The question is which strain along the line at right angles to a shortest lattice vector under uniaxial stress gives HfTaSe4 (single layer) a mean nearest-neighbour distance of 2.6346 Å, with a tolerance of 0.0006 Å. Runs with PBE in VASP settle it. We can run the calculation only at -2, -1, 0, +1 and +2 %.

At +1 %, the starting point, the calculation yields 2.6333 Å.

So far the value is too low. Given that stretching a crystal usually moves its atoms apart, the search turns to +2 %, where the calculation yields 2.6363 Å.

The search ends without a setting inside the tolerance. The results for +1 % and +2 %, which are adjacent, bracket the target 2.6346 Å. Of these, +1 % comes closest and gives 2.6333 Å. Interpolating linearly between them yields about +1.4 % for the target.